Looking for the strain along [001] under uniaxial stress that gives MgCrO4 (Cmcm) a uniaxial stress of 0.9 GPa (within 0.2 GPa). Using PET-OMAD-S in UPET. The available settings are -2, -1, +1 and +2 %. Nothing in between can be run.

At -2 % the value is -1.8 GPa. The result is too low. From physics, more stretching needs more tensile stress. So the search goes to -1 %. It gives -0.8 GPa. A line through the last two points hits the target near +0.7 %. Closest option is +1 %. Got 0.8 GPa. Close enough to 0.9 GPa. Search done after three runs.